### Finding the biaxial strain in the (010) plane that gives Si3Ge3N8 (C2) a chosen volume per atom

Here the task is to find the biaxial strain in the (010) plane that brings the volume per atom of Si3Ge3N8 (C2) to 10.622 Å³, with a tolerance of 0.020 Å³. The runs are done with PBEsol in Quantum ESPRESSO 7.5. The runs I have available cover -2, -1, 0, +1 and +2 % and nothing in between.

Starting at 0 %, I find 10.436 Å³.

I have a value that is too low. Because stretching a crystal usually gives it more volume, the next setting to try is +2 %, and it yields 10.622 Å³.

The result lies within the tolerance of the target, so I am done after two runs.